Which crystal, of 12 crystals that contain indium, reaches a mean nearest-neighbour distance of 2.26 Å, within 0.02 Å? Candidates are calculated singly with PBEsol in the unnamed plane-wave code.

Each candidate's mean atomic mass, known beforehand, is given below.

| candidate | structure | mean atomic mass (u) |
|---|---|---|
| AlGaIn2Te4 | I222 | 104.6 |
| InAg7 | Fm-3m | 108.7 |
| Ga3In3Sb2As2P2 | Pmn2_1 | 84.1 |
| AlIn5AsP5 | P3m1 | 69.2 |
| InP | WC type | 72.9 |
| ScIn3C3 | P-6m2 | 60.8 |
| In2AgAuS4 | I-4 | 82.8 |
| InBiS3 | R3c | 84.0 |
| In2Se3 | I4_1md | 93.3 |
| In5As3P2 | R3m | 86.1 |
| Cr4InAgSe8 | F-43m | 75.9 |
| In2S3 | P-3m1 | 65.2 |

Earlier results for crystals that contain indium show that those with a higher mean atomic mass mostly have a larger mean nearest-neighbour distance. This guides the choice of candidate. Starting with ScIn3C3 gives 2.15 Å. The last result is too low. A higher mean atomic mass points to InP (72.9 u), which gives 2.77 Å. A straight line through the last two results puts the target at a mean atomic mass of about 62.9 u. In2S3 comes nearest among those left, at 65.2 u, and gives 2.57 Å. After three runs, no match has been found. The results and the guiding rule place the mean atomic mass of the wanted crystal between 60.8 u and 65.2 u, but no untried candidate lies in that interval. The nearest value came from ScIn3C3: 2.15 Å.